# The share of In replaced by Al at which In4Sb2AsP (Pm) attains a prescribed lattice parameter c

The target is a lattice parameter c of 7.6468 Å for In4Sb2AsP (Pm), with a tolerance of 0.0300 Å. The share of In replaced by Al is varied between runs, each calculated with PET-OMat-S+D3(BJ) in UPET. At settings other than 0, 37.5, 62.5, 87.5 and 100 %, no runs could be done.

Starting at 62.5 %, one obtains 7.3432 Å. Being too low, the result calls for a change of setting whose direction is not yet known. The run at 87.5 % gives 7.2119 Å.

A linear estimate from the last two results places the target near 5 %. The run is made at 0 %, the closest available setting, and yields 7.6671 Å. The result therefore agrees with the target of 7.6468 Å within the tolerance, and no further run is needed.